### Finding the biaxial strain in the (0001) plane at which FeCo3S8 (R-3) reaches a target maximum atomic spin moment

The question is which biaxial strain in the (0001) plane gives FeCo3S8 (R-3) a maximum atomic spin moment of 0.787 μB, with a tolerance of 0.005 μB. PBE calculations in Quantum ESPRESSO 7.5 settle it. Runs are restricted to -2, -1, 0, +1 and +2 %, and the search is confined to these settings.

The search begins at +1 %, with a result of 0.863 μB. Since the result is too high and a single run says nothing about direction, 0 % is tried next. The result is 0.841 μB. A linear estimate puts the target at roughly -2.5 %, so the next run is at -2 %, the closest setting. It gives 0.785 μB. This is within the tolerance. The search is complete after three runs.